WMoS4 (P-6m2): biaxial strain in the (0001) plane required for a given mean nearest-neighbour distance

The aim was to find the biaxial strain in the (0001) plane at which the mean nearest-neighbour distance of WMoS4 (P-6m2) reached 2.399 Å, within 0.001 Å. This was determined by calculations with PBE+D3(BJ) in VASP 6.6.1. Calculations could be carried out only at -2, -1, 0, +1 and +2 %.

The first run, at 0 %, gave 2.403 Å.

The result up to this point was too high. Because stretching a crystal usually moves its atoms apart, the setting was changed to −2 %. This gave 2.391 Å.

A straight line through the last two runs reached the target at about −0.7 %. The nearest available setting, −1 %, gave 2.397 Å.

−1 % and 0 % were neighbouring settings, and the target of 2.399 Å lay between their results, but neither result was within the tolerance. The closer one came from −1 %, with 2.397 Å. A straight line between the two results reached 2.399 Å at about −0.7 %.

The runs described above are listed below in the order in which they were made.

| strain (%) | mean nearest-neighbour distance (Å) |
|---|---|
| 0 | 2.403 |
| −2 | 2.391 |
| −1 | 2.397 |